# Finding the share of C replaced by Ge at which SiC (zinc blende) reaches a given volume per atom

Here it is shown how the share of C replaced by Ge can be found at which the volume per atom of SiC (zinc blende) equals 15.8 Å³ to within 0.6 Å³. Each run is a calculation with PBE in CP2K. Calculations can be run only at the following settings: 0, 25, 50, 75 and 100 %.

A value of 18.6 Å³ is found in the first run, which is made at 75 %.

The result is too high, but with only one run it is not known which way the setting should be changed. A second run is therefore made at 100 %, and 22.1 Å³ is obtained.

A straight line through the last two runs reaches the target at about 55 %. The nearest setting available is 50 %, where 15.4 Å³ is obtained.

The target is therefore met within the tolerance, and the search ends here after three runs.